Among 13 crystals of space group C2/m, the target is a formation energy of -1.1525 eV/atom to within 0.1000 eV/atom. Calculations use PBE in VASP and treat one candidate at a time.

The mean atomic mass of each candidate is known in advance:

| candidate | mean atomic mass (u) |
|---|---|
| Cr2AuRuO4 | 58 |
| Li2V4O11 | 23 |
| ZrTa4C5 | 88 |
| Ta2WMo2 | 148 |
| HfNbO4 | 56 |
| CrGa4 | 66 |
| Li2TaNbO6 | 38 |
| SiGeSn2O8 | 39 |
| Co2Cu4Ag | 69 |
| FeCuPt2O4 | 72 |
| Li2Au3F6 | 65 |
| PdPt | 151 |
| NiPtW2 | 155 |

For crystals of space group C2/m, earlier results indicate that the formation energy is mostly higher where the mean atomic mass is higher. The choice of candidates follows this trend.

Candidate 1, PdPt, yields -0.0246 eV/atom. The result exceeds the target. Moving to a lower mean atomic mass, we take ZrTa4C5 (88 u), which gives -0.7216 eV/atom. A straight line through the last two results puts the target at a mean atomic mass of about 49 u. Of the remaining crystals, HfNbO4 comes nearest (56 u) and gives -2.9962 eV/atom. From a straight line through the last two points, the target lies at a mean atomic mass of about 82 u, so FeCuPt2O4, the nearest remaining candidate at 72 u, is next and gives -0.6974 eV/atom. The last two results, on a straight line, place the target near a mean atomic mass of 69 u. We take Co2Cu4Ag, the closest of the rest at 69 u, and obtain 0.1863 eV/atom. Contrary to the rule of thumb, Co2Cu4Ag lies further from the target than the previous candidate. The mean atomic mass evidently does not decide the outcome alone, and the search goes on. To bring the value down, Cr2AuRuO4 is chosen for its lower mean atomic mass of 58 u. It yields -1.1456 eV/atom. This is the crystal the search was looking for.